This search determines the pressure that brings the volume per atom of GaN (zinc blende) to 10.99 Å³ (tolerance 0.03 Å³). Each run is an r2SCAN calculation in the unnamed code. Runs are available only at -2, -1, 0, 0.3, 0.7, 1.5, 3 and 7.5 GPa.

We begin at 0.3 GPa and obtain 11.36 Å³. The current value is too high, and pressure lowers the volume per atom. This points to 1.5 GPa as the next setting. It gives 11.29 Å³. From the last two runs, a straight line places the target at roughly 6.64 GPa, so the nearest available setting, 7.5 GPa, is run next and gives 10.98 Å³. The search is complete after three runs, since this value is within the tolerance.